Using VASP with PBEsol, candidates among 12 crystals that contain lithium are calculated one by one until one has a volume per atom of 11.30 Å³, within 0.60 Å³.

Already available for all candidates is the mean atomic mass:

```
candidate    structure  mean atomic mass (u)
Li4Mg3ZnAs4      P-43m                  38.8
SrLi2SiO4       P3_121                  24.2
LiRuP            P-62m                  46.3
LiMg14BiO16     P4/mmm                  25.4
Li2CdSiO4         C2/m                  27.3
Li3TlTeSe2      P4/mmm                  73.0
Li2ZrPbSe4        Pmm2                  78.5
NaLiVBiO6           R3                  38.6
LiHg2Bi        Heusler                 154.3
NaLi2Bi3S6        C2/m                  71.3
Li2ScBiS4         C2/m                  49.5
CaLiGaP2         I-4m2                  35.7
```

Choice of candidate uses a trend from earlier results: among crystals that contain lithium, those with a higher mean atomic mass mostly have a larger volume per atom.

Run 1 is Li2ScBiS4. Result: 19.13 Å³. The result is above target. Next comes SrLi2SiO4, whose mean atomic mass is lower at 24.2 u, and it gives 11.26 Å³. Match found. The search ends with this crystal.